Among 10 crystals of space group P-3m1, we looked for a crystal with a maximum zone-centre phonon frequency without LO shift of 586.8 cm⁻¹, within 20.0 cm⁻¹. Each candidate was calculated separately with MACE-MPA-0 in MACE 0.3.16.

The bulk modulus of each candidate was already known from earlier calculations and is listed below.

| candidate | bulk modulus (GPa) |
|---|---|
| Zr2HfS6 | 84 |
| Hf2NbO6 | 272 |
| RuMoN2 | 300 |
| Ge3Se2S | 64 |
| TaW2MoN4 | 423 |
| Lu2O3 | 165 |
| Zr4Nb2CN5 | 288 |
| In3Ir2 | 119 |
| Fe3Co4Ni2Si3 | 214 |
| HfMoN2 | 260 |

For crystals of space group P-3m1, earlier results had shown that the bulk modulus and the maximum zone-centre phonon frequency without LO shift mostly rose together, with a higher bulk modulus giving a higher maximum zone-centre phonon frequency without LO shift. We relied on this when choosing.

First, Lu2O3 was calculated, giving a maximum zone-centre phonon frequency without LO shift of 508.3 cm⁻¹.

The value fell short of the target, so the search turned to a crystal with a higher bulk modulus, Fe3Co4Ni2Si3 at 214 GPa. The result was 287.9 cm⁻¹.

Fe3Co4Ni2Si3 did not follow the rule of thumb, and its result ended further from the target. The bulk modulus therefore did not fully decide the outcome, and we carried on. Since the value was too low, the next candidate had a higher bulk modulus. This was TaW2MoN4, with a bulk modulus of 423 GPa, and it gave 586.2 cm⁻¹.

That result matched 586.8 cm⁻¹ within the tolerance, so the search stopped after three runs.